Which of 9 crystals that contain yttrium has a maximum zone-centre phonon frequency without LO shift of 141.4 cm⁻¹, within 20.0 cm⁻¹? We calculate the maximum zone-centre phonon frequency without LO shift with PET-OMat-S in UPET, one candidate after another. For each candidate, the bulk modulus is already known from earlier calculations:

| candidate | bulk modulus (GPa) |
|---|---|
| Y3Sc2GaN6 (P3m1) | 169 |
| GdYAs2 (R-3m) | 70 |
| CsYAg8 (C2/m) | 13 |
| Y2CdPdSn4 (P4/mmm) | 65 |
| Y4TaN5 (I4) | 150 |
| YAlIn2N4 (C2/m) | 160 |
| LuYCo4 (F-43m) | 101 |
| YAlN2 (P-6m2) | 139 |
| YPtBi (half-Heusler) | 79 |

Among crystals that contain yttrium, a higher bulk modulus mostly goes with a higher maximum zone-centre phonon frequency without LO shift, according to earlier results. The search uses this to pick the next candidate.

1. We calculate GdYAs2 first and obtain 180.7 cm⁻¹.
2. We continue with Y2CdPdSn4, whose bulk modulus is lower at 65 GPa, because the last result is too high. This yields 186.8 cm⁻¹.
3. The result for Y2CdPdSn4 goes against the rule of thumb and away from the target, showing that the bulk modulus does not settle the question alone. We continue with CsYAg8, whose bulk modulus is lower at 13 GPa, because the last result is too high. This yields 154.3 cm⁻¹.

The result matches the target within the tolerance, which identifies this crystal as the one sought.